### Biaxial strain in the (001) plane as a means of fixing the density of RbSr3AsSe2 (P4/mmm)

This experiment determines, with r2SCAN in VASP, the biaxial strain in the (001) plane at which RbSr3AsSe2 (P4/mmm) has a density within 0.01 g/cm³ of 3.85 g/cm³. The protocol allows calculations at -3, -2, -1 and 0 % and at no intermediate or further settings.

Starting at 0 %, the calculation yields 3.71 g/cm³. At this stage the result is too low, and stretching a crystal usually lowers its density. Setting -1 % is therefore run next. It gives 3.78 g/cm³. The last two runs, joined by a straight line, place the target at about -2.0 %. At -2 %, the nearest setting available, the result is 3.85 g/cm³. This meets the target of 3.85 g/cm³ within the tolerance, and the search stops here.